Which of the crystals of 5 elements has the wanted formation energy?

The task is to find, among 13 crystals of 5 elements, one with a formation energy of -0.37 eV/atom, within 0.03 eV/atom. Candidates are calculated one after another with PBE+D3(BJ) in VASP 6.6.1.

The following table collects the volume per atom of the candidates, as obtained in earlier calculations.

```
candidate       structure  volume per atom (Å³)
Re2Mo2TeSe5S2        P3m1                  19.3
W2Mo2Te5SeS2           Pm                  22.1
Ga2In2TeSeS2         P31m                  26.7
Al3GaAg4Se4O4         R3m                  16.8
GaInBi4Sb2Te12         Pm                  31.6
Al2GaInTeSe3           Cm                  27.1
Bi2Sb2Te2Se3S          Cm                  28.7
HfPt2TeSe2S3           Cm                  21.5
Li4H4SeSO10            P1                  10.6
Al2GaIn3Se4S2          Cm                  25.7
WMo3Te2Se3S3           Pm                  20.0
Mg3Zn2CdSe3S3        P31m                  23.4
Ga3In9Te5Se6S        P31m                  30.6
```

Among crystals of 5 elements, a larger volume per atom has mostly gone with a higher formation energy in earlier results. This guides which candidate to try next.

Mg3Zn2CdSe3S3 is the first candidate. Its result is -1.04 eV/atom. This is too low, so we move to a crystal with a larger volume per atom: GaInBi4Sb2Te12, with 31.6 Å³. It gives -0.19 eV/atom. From a straight line through the two most recent results, the target corresponds to a volume per atom of about 29.9 Å³. The closest remaining crystal is Ga3In9Te5Se6S (30.6 Å³), with a result of -0.37 eV/atom. This crystal meets the target within the tolerance, and no further candidates need to be checked.